### Screening crystals of four elements by transverse speed of sound

Among 14 crystals of four elements, we want one whose transverse speed of sound is 1.0 km/s, within 0.1 km/s. The transverse speed of sound comes from SevenNet-0 calculations in SevenNet, one crystal at a time. We already know the mean nearest-neighbour distance of every candidate from earlier calculations:

```
candidate,structure,mean nearest-neighbour distance (Å)
TaW2CN2,Cm,2.18
HfVW2N2,P4mm,2.11
BaZrAl2O6,P4/mmm,2.02
Ti2Ta2NbRu5,P4/mmm,2.71
Ba3Ti2SnO9,P-3m1,2.19
Na2ZnGeO4,C222_1,1.93
TiNbAlC,P-6m2,2.34
Zn2SiGeN4,Pc,1.86
K2Al2SO3,R-3m,2.21
CsInPb2F6,R3,2.50
Mn2Al2SiGe,P4mm,2.45
Co2NiPtSi4,Pm,2.31
Zn2CdCo6Si3,Cmmm,2.41
Ni3SnPbS2,R-3m,2.36
```

Which candidate comes next? For crystals of four elements, earlier results help. A larger mean nearest-neighbour distance there mostly means a lower transverse speed of sound.

The first candidate is HfVW2N2. The calculation gives 2.6 km/s. The value is above the target. So the next crystal should have a larger mean nearest-neighbour distance. CsInPb2F6 has 2.50 Å, and it gives 1.0 km/s. So this crystal is the one we wanted. We stop.